Calculations with PBE+D3(BJ) in GPAW are used to find, among 11 films that contain antimony, a crystal whose electron affinity equals 3.6 eV to within 0.1 eV. Only one candidate is calculated at a time. Structural relaxation was carried out with PBE before the calculations reported here.

The band gap of each candidate, known from earlier calculations, is listed in the following table.

```
candidate           crystal structure                    film  band gap (eV)
In2SbAs(110)                        –  9 Å, As at the surface           0.65
Cd2Si2SbAs3(11-20)                  –  8 Å, Sb at the surface           0.26
Al4SbAsP2(010)                     Cm                  10.1 Å           0.70
AlGa2Sb2As(100)                  Imm2                   8.6 Å           0.52
BiSb3Te3Se3(010)                   Cm                   4.2 Å           1.52
AlGaSbAs(11-20)                  P3m1                  10.6 Å           0.98
In3SbAsP(11-20)                  P3m1                   8.9 Å           0.82
Ga2SbP(100)                    Pmn2_1                   8.3 Å           1.28
Sb4Te3Se3(010)                   C2/m                   4.2 Å           1.50
GaInSbP(11-20)                   P3m1                   4.3 Å           1.45
InSb(110)                           –  9 Å, Sb at the surface           0.78
```

In earlier results for films that contain antimony, the band gap and the electron affinity mostly change in opposite directions. This relation, limited to films that contain antimony, served as a guide in the search.

Starting with In3SbAsP(11-20), a value of 4.0 eV is obtained.

With the result above the target, Ga2SbP(100) is selected next for its larger band gap of 1.28 eV. This yields 3.8 eV.

Since the value is too high, the search moves to a larger band gap. For Sb4Te3Se3(010), with 1.50 eV, 3.4 eV is obtained.

Assuming a linear relation between the last two points, the target corresponds to a band gap of roughly 1.39 eV. Among the candidates left, GaInSbP(11-20) is closest at 1.45 eV, and it yields 3.6 eV.

This is within the tolerance of the target, 3.6 eV, and this crystal is therefore identified as the one sought. The search ended after four runs.